Adjusting biaxial strain in the (001) plane to reach a set strain normal to the plane in Pd2Pt2Si3Ge (Pm)

The question was which biaxial strain in the (001) plane gave Pd2Pt2Si3Ge (Pm) a strain normal to the plane of -0.9 %, within 0.1 %. It was answered with calculations using PBE in VASP 6.6.1. The workflow allowed runs at -1, -0.5, +0.5 and +1 % and at no other settings.

The search began at +0.5 %, which gave -0.5 %.

The run left the value too high. As a crystal that is stretched in a plane usually gets thinner across it, the setting was moved to +1 %, and the result was -1.1 %.

Between the neighbouring settings +0.5 % and +1 % the result crossed the target of -0.9 %, but neither setting gave a value within the tolerance, so no setting was found. The closest was +1 % at -1.1 %. On a straight line between the two results, the target was reached at about +0.83 %.